The volume per atom of HfCo6Ge6 (P6/mmm) is to be brought to 12.908 Å³, within 0.030 Å³, by choosing the biaxial strain in the (10-10) plane. PET-MAD-S 1.6 calculations in UPET 0.3.1 are used. Calculations are available only at -1.6, -0.8, 0, +0.8 and +1.6 %.

At 0 %, the first result is 12.778 Å³.

So far the value was too low. The search moved to +0.8 % because stretching a crystal usually gives it more volume. This run gave 12.923 Å³.

This is close enough to the target. The search took two runs in all.